Finding the biaxial strain in the (100) plane that gives Ni2PdPtSi4 (Pm) the density I want

The aim is to locate the biaxial strain in the (100) plane for which the density of Ni2PdPtSi4 (Pm) comes to 8.214 g/cm³ within 0.020 g/cm³, using PBE in VASP 6.6.1. Keep in mind that the available settings are limited to -2, -1, 0, +1 and +2 %.

Starting at 0 %, the calculation yields 8.050 g/cm³. Because stretching a crystal usually lowers its density, a result that is too low points toward -1 %. Running that setting gives 8.141 g/cm³. Drawing a straight line through the two most recent points puts the target near -1.8 %, so the next run is at -2 %, the closest setting available, and it yields 8.213 g/cm³. That is within the tolerance of the target, so the search stops here.